**CuPd (CsCl type): finding the right pressure for a target Fermi velocity**

Here's the question. At what pressure does the Fermi velocity of CuPd (CsCl type) reach 3.16 ×10⁵ m/s, within 0.01 ×10⁵ m/s? We answer it with PBEsol calculations in VASP 6.6.1. Runs are possible at 0, 4, 8, 12 and 16 GPa. That's the full list.

We start at 0 GPa. That gives 3.06 ×10⁵ m/s. Too low at the extreme setting. So we can drop that end and look only the other way. 4 GPa is next. The result is 3.11 ×10⁵ m/s. The straight line through the last two results reaches the target near 8.0 GPa. So next is 8 GPa, the closest we have. That gives 3.17 ×10⁵ m/s. That is close enough to 3.16 ×10⁵ m/s. The search is done after three runs.